Calculations with PBEsol in GPAW 26.7.0 are used to find the thickness of a film with (001) faces at which the ionisation energy of Na3PS4 (I-43m) comes to 5.701 eV, within 0.010 eV. Calculations can be carried out only at the following settings: 6.9, 10.4, 13.8 and 17.3 Å.

A first run was made at 10.4 Å, giving 5.746 eV. A second run at 13.8 Å was needed, because the value was too high and one run alone gives no direction. It yielded 5.736 eV.

Since the last step moved in the right direction but fell short, a run further on, at 17.3 Å, was made and gave 5.708 eV. The value is accepted, since it falls within the tolerance of the target. The search ends after three runs.

For reference, the runs are tabulated below in the sequence in which they were performed.

| thickness (Å) | ionisation energy (eV) |
|---|---|
| 10.4 | 5.746 |
| 13.8 | 5.736 |
| 17.3 | 5.708 |